This entry seeks the biaxial strain in the (001) plane at which GaIn3N4 (Pm) has a density of 6.89 g/cm³. A deviation of 0.02 g/cm³ is accepted. The runs use r2SCAN in VASP. Each run must use one of the settings -2, -1, 0, +1 and +2 %.

The search starts at 0 %. The value there is 6.72 g/cm³. The result up to now is too low. The relevant fact is that stretching a crystal usually lowers its density. This points toward −1 %. At −1 % the value is 6.80 g/cm³.

A straight line through the two latest points reaches the target at roughly −2.1 %. The setting −2 % comes closest. The run there gives 6.88 g/cm³. This value counts as a match for the target of 6.89 g/cm³. The search ends here.